Search over biaxial strain in the (0001) plane for a target volume per atom of ZrHfNbS6 (P3m1)

The target was a volume per atom of 20.835 Å³ for ZrHfNbS6 (P3m1), with a tolerance of 0.080 Å³, and the setting to find was the biaxial strain in the (0001) plane. All runs used PBE+D3(BJ) in VASP. The set of settings open to calculation was -2.4, -1.2, 0, +1.2 and +2.4 %, and nothing else.

Starting at 0 %, I got 20.470 Å³. The result so far was too low, and stretching a crystal usually gives it more volume. That pointed to +1.2 % as the next setting, which gave 20.874 Å³.

The result was within the tolerance, which ended the search after two runs. If one interpolates between the runs, 20.835 Å³ exactly would fall at about +1.08 %.